We look for the pressure that brings the volume per atom of HgPbSeS (Pmm2) to 23.7 Å³, within 0.1 Å³, using PBE+D3 calculations in CP2K 2026.2. Only the settings 0, 3, 4.5 and 6 GPa are available for calculation.

The first run, at 0 GPa, gives 26.0 Å³.

The value so far is too high. Since pressure lowers the volume per atom, the next run moves to 3 GPa, which gives 24.0 Å³.

The change moved the result toward the target but not all the way. A run at 4.5 GPa gives 23.5 Å³.

Neither 3 GPa nor 4.5 GPa hits the target within the tolerance, although these neighbouring settings bracket 23.7 Å³. The closest result belongs to 4.5 GPa, at 23.5 Å³. Drawing a straight line between the two gives an estimate of about 3.9 GPa for where the target lies.